### Finding the biaxial strain in the (100) plane at which Y2GaInN4 (P-42m) reaches a target mean nearest-neighbour distance

At what biaxial strain in the (100) plane does Y2GaInN4 (P-42m) reach a mean nearest-neighbour distance of 2.102 Å, within 0.001 Å? Calculations with SevenNet-0+D3(BJ) in SevenNet can answer that, as follows. Runs can be set up at -1.5, -0.75, 0, +0.75 and +1.5 %, but not at any setting other than these.

A first run at +1.5 % comes out at 2.110 Å. So far the result is too high, and because stretching a crystal usually moves its atoms apart, the search moves to +0.75 %. That run gives 2.106 Å.

The linear estimate from the last two runs is about 0.00 %. The nearest setting I can use is 0 %, and it gives 2.102 Å. That counts as a match for the target, and the search is finished after three runs.